Which of the crystals that contain lutetium has the wanted density

The task here is to find, among 8 crystals that contain lutetium, a crystal whose density is 3.377 g/cm³ within 0.200 g/cm³. Each candidate is calculated in turn with RPBE in SIESTA.

As a guide, the following table lists the known mean atomic mass of each candidate.

| candidate | mean atomic mass (u) |
|---|---|
| LuN (rock salt) | 94.5 |
| LaLuCl2O2 (Imma) | 69.5 |
| LuClO (P4/nmm) | 75.5 |
| Lu2HfSiO7 (Cm) | 60.8 |
| Lu2ScTl9 (P-3m1) | 186.2 |
| NaLuO2 (I4_1/amd) | 57.5 |
| Lu2ScZn9 (P-3m1) | 81.9 |
| Lu2Mg9Sc (P-3m1) | 51.1 |

For crystals that contain lutetium, earlier results indicate that the density is mostly higher where the mean atomic mass is higher. The choice of candidates follows this trend. We begin with NaLuO2, whose density comes out at 6.975 g/cm³. This is too high, so the next candidate should have a lower mean atomic mass. We take Lu2Mg9Sc, with a mean atomic mass of 51.1 u, and obtain 3.441 g/cm³. This is close enough to the target of 3.377 g/cm³, so this is the crystal we set out to find.